Searching vanadium-doped crystals that contain silicon for a target change in volume per atom

Target: a change in volume per atom of -1.50 %, within 0.10 %, from a pool of 13 vanadium-doped crystals that contain silicon. Each run covers one candidate, using PBEsol in the unnamed plane-wave code.

Earlier calculations give the distance to the site's neighbours of each candidate, listed below.

```json
[
  {"candidate": "MgZnSi2O6", "crystal structure": "R3", "defect": "V-doped, cell of 40 atoms", "mean distance to neighbours (Å)": 1.9112},
  {"candidate": "W2MoSi6", "crystal structure": "C222", "defect": "V-doped, cell of 36 atoms", "mean distance to neighbours (Å)": 2.5734},
  {"candidate": "CdCuAgSiTe4", "crystal structure": "I-4", "defect": "V-doped, cell of 40 atoms", "mean distance to neighbours (Å)": 2.5510},
  {"candidate": "Ti2WMoSi4", "crystal structure": "Pmm2", "defect": "V-doped, cell of 32 atoms", "mean distance to neighbours (Å)": 2.7126},
  {"candidate": "SiO2", "crystal structure": "rutile", "defect": "V-doped, cell of 48 atoms", "mean distance to neighbours (Å)": 1.8802},
  {"candidate": "CrSi2", "crystal structure": "I4/mmm", "defect": "V-doped, cell of 27 atoms", "mean distance to neighbours (Å)": 2.5002},
  {"candidate": "ZrCo2Si2", "crystal structure": "I4/mmm", "defect": "V-doped, cell of 25 atoms", "mean distance to neighbours (Å)": 2.9230},
  {"candidate": "Si2Ge3SnN8", "crystal structure": "Pm", "defect": "V-doped, cell of 42 atoms", "mean distance to neighbours (Å)": 1.9240},
  {"candidate": "WSi4C5", "crystal structure": "R3m", "defect": "V-doped, cell of 40 atoms", "mean distance to neighbours (Å)": 1.9562},
  {"candidate": "HfSiO4", "crystal structure": "I4_1/amd", "defect": "V-doped, cell of 48 atoms", "mean distance to neighbours (Å)": 1.7526},
  {"candidate": "MgSiN2", "crystal structure": "Pna2_1", "defect": "V-doped, cell of 32 atoms", "mean distance to neighbours (Å)": 1.8616},
  {"candidate": "W4Si5Ge3", "crystal structure": "Cm", "defect": "V-doped, cell of 36 atoms", "mean distance to neighbours (Å)": 2.6233},
  {"candidate": "TiSi2", "crystal structure": "Fddd", "defect": "V-doped, cell of 36 atoms", "mean distance to neighbours (Å)": 2.6242}
]
```

Guiding the search is a trend seen earlier in vanadium-doped crystals that contain silicon, whose members with a larger distance to the site's neighbours mostly show a smaller change in volume per atom.

We start with V-doped Ti2WMoSi4, which gives -0.64 %.

Above target, so we choose a larger distance to the site's neighbours. V-doped ZrCo2Si2 (2.9230 Å) gives -1.47 %.

Here the search ends, since this is the crystal that was looked for.